Biaxial strain in the (001) plane needed for a given band gap in Ta3N5 (Cmcm)

We search for the biaxial strain in the (001) plane that brings the band gap of Ta3N5 (Cmcm) to 1.154 eV. The tolerance is 0.010 eV. All runs use PBE in GPAW. Calculations can be done for -3.6, -2.4, -1.2 and 0 % and for no other setting.

First run: at -3.6 %, the value is 1.011 eV. The first run at an extreme setting gave a value that was too low. This leaves settings on one side only. We therefore try -1.2 %. The result is 1.156 eV. The result lies within the tolerance. No further runs are needed.